Out of 10 crystals that contain silicon, one with a minimum direct gap of 2.701 eV is sought, within 0.050 eV. Each candidate is calculated in turn with HSEsol in VASP. Relaxation of the structures was done earlier, using PBE+D3(BJ).

The candidates and their known mean atomic masses are as follows.

| candidate | mean atomic mass (u) |
|---|---|
| SiPbS4 (P-4m2) | 60.59 |
| SiSeS (P3m1) | 46.37 |
| Hg6Si2O7 (C2/m) | 91.45 |
| SiPbCS (R3m) | 69.84 |
| SiPbP2 (P3m1) | 74.31 |
| SiSnS4 (P-4m2) | 45.84 |
| SiS2 (Ibam) | 30.74 |
| SiS2 (CdI2 type) | 30.74 |
| SiGeS4 (P-4m2) | 38.16 |
| TiSiS4 (P-4m2) | 34.03 |

Earlier results for crystals that contain silicon show that those with a higher mean atomic mass mostly have a smaller minimum direct gap. This guides the choice of the next candidate.

The search starts with SiPbCS, which gives 1.071 eV.

The value lies below the target, so the next candidate needs a lower mean atomic mass. SiS2 (Ibam), with 30.74 u, gives 4.124 eV.

By a linear estimate from the last two results, the target lies near a mean atomic mass of 48.96 u. The closest candidate left is SiSeS (46.37 u). It gives 2.215 eV.

A straight line through the last two results puts the target at a mean atomic mass of about 42.39 u. Of the remaining candidates, SiSnS4 comes nearest, with 45.84 u, and gives 2.494 eV.

The result is below the target. A crystal with a lower mean atomic mass is next, SiGeS4 at 38.16 u, and it gives 2.704 eV.

That matches the target of 2.701 eV, so this is the crystal sought. The search stops here.